This search covers 9 crystals of space group Immm. The goal is a volume per atom of 32.02 Å³ within 0.30 Å³, and we calculate candidates one at a time using PBE in the unnamed plane-wave code. We already have the mean atomic mass for all candidates, as listed below.

```
candidate,mean atomic mass (u)
ZnS,48.72
Be2Sb,46.59
Ti3C,38.90
TiTa2,136.59
Zr,91.22
Zr2S,71.50
SiC2,17.37
Bi,208.98
Si2N,23.39
```

Among crystals of space group Immm, a higher mean atomic mass has mostly gone with a larger volume per atom in earlier results. We use that to guide the choice.

1. The first candidate is Be2Sb, and its volume per atom comes out as 16.49 Å³.
2. That is too low, so a crystal with a higher mean atomic mass is next: TiTa2, whose mean atomic mass is 136.59 u. It gives 18.09 Å³.
3. Too low a value calls for a higher mean atomic mass. The candidate Bi, with 208.98 u, is calculated next and gives 31.93 Å³.

With that, the crystal we were after is found, after three runs.